The aim is to find the biaxial strain in the (001) plane at which Ge4Pb (I-4m2) attains a mean nearest-neighbour distance of 2.5883 Å (tolerance 0.0020 Å). Calculations with SevenNet-l3i5 in SevenNet 0.13.0 are used to answer this. The runs were restricted to 0, +1.2, +2.4 and +3.6 %, and no other settings can be evaluated.

Starting at 0 %, the value obtained is 2.5574 Å.

At this stage the result is too low. It is known that stretching a crystal usually moves its atoms apart. The search therefore moves to +1.2 %, where the value is 2.5673 Å.

On a linear estimate from the last two runs, about +3.7 % is required. The run at +3.6 %, closest to this, gives 2.5882 Å.

This meets the target within the tolerance. The search concludes after three runs.

The table below lists all runs described above, in the order in which they were carried out.

```
strain (%),mean nearest-neighbour distance (Å)
0,2.5574
1.2,2.5673
3.6,2.5882
```